The question here is which pressure gives InP (zinc blende) a band gap of 1.988 eV, within 0.030 eV, and we settled it with GLLB-SC calculations in GPAW. We took structures that had already been relaxed with PBEsol. Calculations are available only at 0, 1.5, 3 and 6 GPa, so the answer is limited to these settings.

The first run, at 0 GPa, gives 1.464 eV.

With the first run at an extreme setting giving too low a value, there was only one way to go, and 1.5 GPa was run next, giving 1.618 eV.

A linear estimate from the last two runs points to about 5.1 GPa. We used 6 GPa, as near to this as possible, and found 2.004 eV.

That is close enough to the target, 1.988 eV, and the search stops here after three runs.

Taken together, the runs described above are shown in the table below in the sequence in which they were done.

\begin{tabular}{lr}
\hline
pressure (GPa) & band gap (eV) \\
\hline
0 & 1.464 \\
1.5 & 1.618 \\
6 & 2.004 \\
\hline
\end{tabular}